This brief looks for the biaxial strain in the (010) plane at which BN (Fmm2) has a strain normal to the plane of 0.080 %, to within 0.009 %. The calculations use rev-vdW-DF2 and are run with VASP 6.6.1. For reference, the available settings are -1.5, -0.75, +0.75 and +1.5 %, and no others.

At -0.75 %, the first calculation yields -0.070 %. The value is below the target, and a single run cannot tell the direction, so we try +0.75 % next. The result is 0.063 %. That was a step in the right direction, though too short. At +1.5 %, further along, the result is 0.109 %. The search ends without a match. The target of 0.080 % lies between the results for +0.75 % and +1.5 %, two neighbouring settings, but neither is within the tolerance. The closest is +0.75 %, with 0.063 %. A straight line between the two results reaches the target at about +1.03 %.

The following table gathers these runs in the sequence in which they were performed.

| strain (%) | normal strain (%) |
|---|---|
| -0.75 | -0.070 |
| 0.75 | 0.063 |
| 1.5 | 0.109 |